The question is at which pressure the shortest interatomic distance of W3N4 (Pm-3m) reaches 2.102 Å. A tolerance of 0.001 Å is allowed. Calculations with PBE in the unnamed code answer it. We can run the calculation at -2, -1, 0, 0.3, 0.7, 1.5, 3 and 7.5 GPa, and at no other setting.

The first run is at 0 GPa. It gives 2.108 Å.

The value so far is too high. We know that pressure usually brings the atoms closer together. The next setting is therefore 0.7 GPa. It gives 2.106 Å.

A linear estimate puts the target at about 2.10 GPa. The closest setting we can use is 1.5 GPa. This yields 2.105 Å.

From the last two runs, a straight line gives about 3.90 GPa. We take 3 GPa, the nearest setting. It returns 2.102 Å.

This is close enough. The search is complete after four runs.

The table lists every run described above, in the order in which it was made.

| pressure (GPa) | shortest distance (Å) |
|---|---|
| 0 | 2.108 |
| 0.7 | 2.106 |
| 1.5 | 2.105 |
| 3 | 2.102 |